Here I try to find, out of 8 crystals that contain silicon, one whose effective hole mass is 1.55 mₑ within 0.02 mₑ. Each candidate is calculated separately with PBEsol in GPAW 26.7.0 with local orbitals.

From earlier calculations, I already have the minimum direct gap for every candidate:

| candidate | structure | minimum direct gap (eV) |
|---|---|---|
| Si2GeSnO8 | Imm2 | 2.4 |
| Li2HgSiTeSe3 | Cm | 1.1 |
| Si3SnO8 | C2/m | 3.1 |
| ZrSi3O8 | C2/m | 2.8 |
| SnSiO4 | C222_1 | 3.0 |
| SiGeO4 | C2/c | 4.1 |
| Si2GePbO8 | C2/m | 1.1 |
| HfSi3O8 | C2/m | 3.1 |

In earlier results for crystals that contain silicon, the effective hole mass mostly rises with the minimum direct gap, so a larger minimum direct gap points to a larger effective hole mass. I picked candidates on that basis.

For Si2GeSnO8, the first candidate, I get 1.32 mₑ. The last result falls short, so I turn to ZrSi3O8, whose minimum direct gap of 2.8 eV is larger. This gives 1.56 mₑ. With this result, the search is complete. This is the crystal I was after.